**Search among crystals of three elements for a crystal with a given minimum direct gap**

This search looked for a crystal among 11 crystals of three elements whose minimum direct gap was 5.18 eV to within 0.10 eV. Each candidate was calculated separately with HSE06@PBE in GPAW. These calculations started from structures that had already been relaxed with PBE.

Values of mean atomic mass, available in advance for all candidates, are listed here.

```
candidate,structure,mean atomic mass (u)
SiPbO4,I4_1md,49.88
LuNbO4,Cmmm,55.31
Ga2AsP,P2_1/m,61.34
ZnIn2Te4,I-4,115.06
LiAsF6,R-3,24.48
InAlN2,R3m,42.45
Al5GaAs6,Pmm2,54.51
Ge3SnO8,Cmmm,38.72
SnSiO4,Pmmm,35.13
Al5AgS8,F-43m,35.66
ZnAl2Se4,I-4,62.18
```

In earlier results for crystals of three elements, a smaller minimum direct gap was mostly found where the mean atomic mass was higher. This trend guided the search.

The search began with LiAsF6, whose minimum direct gap came out as 7.44 eV. To bring the value down toward the target, Al5GaAs6 was taken next for its higher mean atomic mass of 54.51 u. The result was 2.14 eV. A straight line through the last two results gave about 37.29 u for the mean atomic mass at the target. The candidate left closest to this was Ge3SnO8, at 38.72 u, and it gave 2.57 eV. Since the last result fell short of the target, SnSiO4 was tried next, as its mean atomic mass of 35.13 u was lower. It gave 3.28 eV. The search ended without a match. Based on the results so far and the rule that guided the search, the wanted crystal was expected to have a mean atomic mass between 24.48 u and 35.13 u, but none of the untried candidates fell in that range. The closest result was that of SnSiO4, at 3.28 eV.